We seek the biaxial strain in the (001) plane at which ZrTiSi2 (Pmn2_1) has a mean nearest-neighbour distance of 2.4782 Å (tolerance 0.0030 Å). The mean nearest-neighbour distance is calculated with PET-OMAD-S, using UPET. Calculations can only be run at the following settings: -4.5, -3, -1.5 and 0 %.

At 0 % the result is 2.5240 Å. So far the result is too high, and stretching a crystal usually moves its atoms apart. This points to -1.5 %, where we obtain 2.5039 Å. A linear estimate from the last two runs puts the target near -3.4 %. We take the closest setting, -3 %, and obtain 2.4794 Å. That lies within the tolerance, and the search is complete after three runs.